# Selecting one of the crystals with the Heusler structure by its minimum optical phonon frequency

Goal: among 11 crystals with the Heusler structure, find one with a minimum optical phonon frequency of 36 cm⁻¹ within 5 cm⁻¹. The minimum optical phonon frequency is computed with r2SCAN in GPAW for one candidate after another.

For each candidate, the mean nearest-neighbour distance is known from earlier calculations:

```
candidate  mean nearest-neighbour distance (Å)
CsNa2As                                  3.342
RbKAu2                                   3.480
LiAl2Ir                                  2.603
LiGa2Ir                                  2.612
MgAlIr2                                  2.627
TiNbRu2                                  2.700
LiGa2Pd                                  2.645
Li2CdSn                                  2.895
Li2CdGe                                  2.770
NaLi2P                                   2.703
LiCdPd2                                  2.720
```

Earlier results for crystals with the Heusler structure show that those with a larger mean nearest-neighbour distance mostly have a lower minimum optical phonon frequency. This relation guides the choice among the candidates.

The first calculation, for Li2CdGe, gives a minimum optical phonon frequency of 85 cm⁻¹. The value lies above the target, which points to a larger mean nearest-neighbour distance. The next candidate is Li2CdSn, with 2.895 Å, and it yields 75 cm⁻¹. The straight line through the last two results meets the target near a mean nearest-neighbour distance of 3.382 Å, so I ran CsNa2As, whose mean nearest-neighbour distance of 3.342 Å is the closest left. It gives 68 cm⁻¹. Since the result is above the target, I picked a crystal with a larger mean nearest-neighbour distance: RbKAu2, at 3.480 Å. It gives 34 cm⁻¹. This is the crystal I was looking for, so the search ends here.